Among 12 crystals of space group Imma that contain oxygen, I looked for one with a lattice parameter a of 6.025 Å, within 0.060 Å, calculating the lattice parameter a with PBE+U in VASP for one candidate at a time. The known values of mean atomic mass for the candidates are these:

<table>
<tr><th>candidate</th><th>mean atomic mass (u)</th></tr>
<tr><td>GaFe2O4</td><td>35.1</td></tr>
<tr><td>LaV2BiO7</td><td>51.1</td></tr>
<tr><td>LiVAlO4</td><td>21.3</td></tr>
<tr><td>Y2VSbO7</td><td>42.0</td></tr>
<tr><td>La2MnSbO7</td><td>51.5</td></tr>
<tr><td>LiHfVO4</td><td>42.9</td></tr>
<tr><td>LiMnNiO4</td><td>26.4</td></tr>
<tr><td>MnTlNiO4</td><td>54.6</td></tr>
<tr><td>ZrMnAgO4</td><td>45.4</td></tr>
<tr><td>VCrCuO4</td><td>32.9</td></tr>
<tr><td>Ba2CrAlO5</td><td>48.2</td></tr>
<tr><td>CrCoNiO4</td><td>33.4</td></tr>
</table>

For crystals of space group Imma that contain oxygen, earlier results indicate that the lattice parameter a is mostly larger where the mean atomic mass is higher. The choice of candidates followed this. The first candidate was La2MnSbO7, for which the lattice parameter a came out as 7.375 Å. That is too high, so I took a crystal with a lower mean atomic mass next: VCrCuO4, with a mean atomic mass of 32.9 u. It gave 5.744 Å. A straight line through the last two results puts the target at a mean atomic mass of about 36.1 u. Of the candidates left, GaFe2O4 comes nearest, at 35.1 u, and it gave 5.951 Å. As the value was too low, I moved to LiHfVO4, whose mean atomic mass of 42.9 u is higher. It gave 6.021 Å. This crystal is therefore the one sought, found after four runs.